**Finding the biaxial strain in the (001) plane that gives SiGeN2O (P2_1) a target minimum direct gap**

The aim is to find the biaxial strain in the (001) plane at which SiGeN2O (P2_1) has a minimum direct gap of 3.899 eV (tolerance 0.040 eV). Calculations were run with PBE in CP2K. The available settings are limited to -2.4, -1.2, 0, +1.2 and +2.4 %.

The first run, at 0 %, gives 3.582 eV. The result is under the target, but one run alone gives no direction. At -2.4 %, the value is 3.883 eV. This is within the tolerance of the target, so the search ends here.